### Matching a target Young's modulus within crystals that contain platinum

Which of 11 crystals that contain platinum has a Young's modulus of 231.77 GPa, within 5.00 GPa? The Young's modulus is calculated with PET-OMat-S in UPET, one candidate at a time.

The volume per atom of each candidate is known from earlier calculations and is listed below.

```
candidate      structure  volume per atom (Å³)
AlAgPtRh            Pmmm                  15.2
Al6NiPtRh4        P4/mmm                  13.5
MnCo2Ni4Pt          Pmm2                  11.7
Mn3Co2Ni4Pt3        P2/m                  12.7
ZrTiPt2Si2        Pmn2_1                  15.8
Al3CuPtRh3          P4mm                  13.6
LaPd2Pt3            Cmmm                  18.9
Co5Ni4Pt            P3m1                  11.5
Ag3Pt         Cu3Au type                  17.0
MnGaPtRu           F-43m                  14.2
NiPtSi             I-4m2                  14.1
```

For crystals that contain platinum, earlier results suggest that a larger volume per atom usually comes with a lower Young's modulus, so the choice follows that trend.

1. We start with AlAgPtRh, which gives 134.54 GPa.
2. The last value is too low. Choosing a smaller volume per atom leads to Co5Ni4Pt, with a volume per atom of 11.5 Å³, which gives 235.87 GPa.

The search ends here after two runs: this crystal meets the target.